## Biaxial strain in the (001) plane required for a given density of Cs2SnI6 (Fm-3m)

This entry determines the biaxial strain in the (001) plane at which the density of Cs2SnI6 (Fm-3m) reaches 4.661 g/cm³, within 0.006 g/cm³, using PET-MAD-S 1.6 calculations in UPET. The data cover the settings -1.5, -0.75, 0, +0.75 and +1.5 % and no others.

The first run, at 0 %, gives 4.707 g/cm³. At this point the value is too high. From physics, stretching a crystal usually lowers its density, so +0.75 % comes next, with a result of 4.686 g/cm³. The last two runs, joined by a straight line, point to roughly +1.64 %. +1.5 % is the closest setting available and yields 4.660 g/cm³. That result meets the target of 4.661 g/cm³ within the tolerance, so no further runs are needed.